The aim was to find which of 10 crystals that contain gallium has an effective hole mass of 0.242 mₑ to within 0.009 mₑ. Candidates were calculated one after another with CP2K 2026.2 at the PBE+D3 level. All calculations were performed on geometries previously relaxed with PBE+D3(BJ).

Below, the band gap known from earlier calculations is tabulated for each of the candidates.

```json
[
  {"candidate": "Ca3Ga2Cl2O5", "structure": "I4/mmm", "band gap (eV)": 2.540},
  {"candidate": "Ga5In3TeSe7", "structure": "Cm", "band gap (eV)": 0.443},
  {"candidate": "GaSe", "structure": "P-6m2", "band gap (eV)": 0.729},
  {"candidate": "Ga3InSe4", "structure": "P3m1", "band gap (eV)": 0.508},
  {"candidate": "GaInSe2", "structure": "R3m", "band gap (eV)": 0.318},
  {"candidate": "Ga3InSe4", "structure": "Cm", "band gap (eV)": 0.529},
  {"candidate": "GaIn3Se4", "structure": "Pm", "band gap (eV)": 0.330},
  {"candidate": "Al3Ga5Se8", "structure": "P3m1", "band gap (eV)": 1.003},
  {"candidate": "GaInSeS", "structure": "R3m", "band gap (eV)": 0.758},
  {"candidate": "Ga3InS4", "structure": "P3m1", "band gap (eV)": 1.181}
]
```

Among crystals that contain gallium, a larger band gap has been found in earlier results to go mostly with a larger effective hole mass, and the selection was guided accordingly.

1. Initially, GaInSe2 was calculated, and its effective hole mass was found to be 0.122 mₑ.
2. This result is too low, so a crystal with a larger band gap was chosen next: Ga3InSe4 (Cm), whose band gap is 0.529 eV. It gave 0.164 mₑ.
3. Fitting a straight line to the last two results pointed to a band gap of about 0.921 eV. Next was Al3Ga5Se8, with 1.003 eV, the nearest available. Result: 0.299 mₑ.
4. According to a linear estimate, the target corresponded to a band gap of about 0.803 eV. The next candidate was GaInSeS (0.758 eV), which gave 0.246 mₑ.

This crystal is therefore the one that was sought, and the search was ended.